**On the strain along [001] under uniaxial stress at which RuGe (CsCl type) attains a set maximum zone-centre phonon frequency without LO shift**

At which strain along [001] under uniaxial stress does the maximum zone-centre phonon frequency without LO shift of RuGe (CsCl type) come to 174 cm⁻¹, within 1 cm⁻¹? Calculations with PBEsol, run in GPAW 26.7.0, are used to answer this. Only the settings -2.4, -1.2, 0, +1.2 and +2.4 % can be used for runs.

A first run at +1.2 % gives 167 cm⁻¹. The result falls short of the target. To learn the direction, a second run is made at +2.4 %. It gives 164 cm⁻¹. The last two runs, joined by a straight line, point to about -1.6 %. At -1.2 %, the nearest available, 174 cm⁻¹ is obtained. This is close enough to the target. The search was completed in three runs.

A summary of every run is given below, in the order of execution.

| strain (%) | max. phonon at Γ, no LO shift (cm⁻¹) |
|---|---|
| 1.2 | 167 |
| 2.4 | 164 |
| -1.2 | 174 |